At what biaxial strain in the (10-10) plane does the maximum zone-centre phonon frequency without LO shift of NbP (WC type) reach 393.50 cm⁻¹, within 1.00 cm⁻¹? We answer this with PBEsol calculations in VASP. Runs are limited to -2.25, -1.5, -0.75 and 0 %, and no intermediate settings are available.

We begin at 0 %, which gives 370.29 cm⁻¹. A value that is too low at the outermost setting leaves only one direction for the search. The next run therefore used -1.5 %, and the value obtained was 385.44 cm⁻¹.

A straight line through the last two runs reaches the target at about -2.30 %. The nearest available setting is -2.25 %, which gives 393.15 cm⁻¹. This lies within the tolerance, and the search is complete after three runs in total.